The aim is to find the share of Sb replaced by As at which LaSb (rock salt) has a Debye temperature of 257 K, to within 3 K. The runs use PBEsol in VASP. Keep in mind that runs are restricted to 0, 25, 50, 75 and 100 %.

At 75 %, the result is 264 K.

The value is above the target. To see which way the setting acts, we try 25 % and get 236 K.

Now the target is bracketed by 25 % and 75 %. A run at 50 % gives 249 K.

No setting meets the target. 50 % and 75 % are neighbours, and 257 K lies between their results, but neither is within the tolerance. The closest is 75 %, at 264 K. A straight line between the two reaches 257 K at about 63 %.